### Mean nearest-neighbour distance of Sb4Te3S3 (single layer) as a function of biaxial strain in its plane

To find the biaxial strain in its plane that gives Sb4Te3S3 (single layer) a mean nearest-neighbour distance of 2.7703 Å (within 0.0005 Å), we ran a series of CHGNet 0.3.0 calculations in the chgnet package. Only the settings 0, +0.5, +1 and +2 % can be used here, so any value in between has to be judged from these runs.

At 0 %, the result is 2.7659 Å. The current value is too low, and stretching a crystal usually moves its atoms apart. This points to +0.5 % as the next setting. The run gives 2.7675 Å. A straight line through the last two runs reaches the target at about +1.37 %. The nearest available setting is +1 %, which gives 2.7706 Å. This falls inside the tolerance, so no further runs are needed. In total the search took three runs.

The table below lists all runs described above, in the order in which they were made.

```
strain (%),mean nearest-neighbour distance (Å)
0,2.7659
0.5,2.7675
1,2.7706
```